Here the goal is a volume per atom of 12.66 Å³ for BaTiO3 (P4mm), within 0.02 Å³, and the setting to vary is biaxial strain in the (110) plane. All runs use PBEsol in VASP. The available runs are at -2.4, -1.6, -0.8 and 0 %, and computing at any other setting was not possible.

I began at −2.4 % and got 12.22 Å³.
Given that stretching a crystal usually gives it more volume and that the result is too low, −1.6 % is next. That run returned 12.36 Å³.
Linearly, the last two runs point to about +0.11 %. I used 0 %, the nearest setting, and got 12.66 Å³.
Close enough: the result is within tolerance, and three runs were needed in total.